Using GPAW with r2SCAN+D3(BJ), we searched for the thickness of a film with (010) faces that brought the electron affinity of Cd4Te3Se (Cm) to 4.013 eV, within a tolerance of 0.030 eV. Prior to these calculations, the structures were relaxed with PBE. Only the settings 4.6, 6.9, 9.2 and 11.5 Å were available for the calculations.

The search began at 4.6 Å, which gave 3.369 eV.

An extreme setting was used first, and its result was too low. This left settings on one side only. Of these, 6.9 Å was calculated next, with a result of 3.737 eV.

The last step went in the right direction but not far enough, so the next run was made further on, at 9.2 Å. It gave 3.902 eV.

Since the last change was in the correct direction but too small, we continued to 11.5 Å and obtained 4.011 eV.

With this value within the tolerance, the search ended.